The target is a lattice parameter c of 5.76 Å for BaTiO3 (Amm2), within 0.01 Å, and the setting to be found is the pressure. All runs use PBE in VASP. Calculations can be run only at the following settings: 0, 3, 6 and 9 GPa.

Starting at 0 GPa, the calculation gives 5.86 Å. The value so far is too high. Since pressure usually shortens the lattice parameters, the next run moves to 6 GPa, which gives 5.70 Å.

The straight line through the last two points crosses the target at about 3.8 GPa. Running at 3 GPa, the closest available setting, gives 5.76 Å. That is within the accepted range of the target, so the search finishes here.

The following table gives each run in turn, in the same order as the calculations were done.

| pressure (GPa) | c (Å) |
|---|---|
| 0 | 5.86 |
| 6 | 5.70 |
| 3 | 5.76 |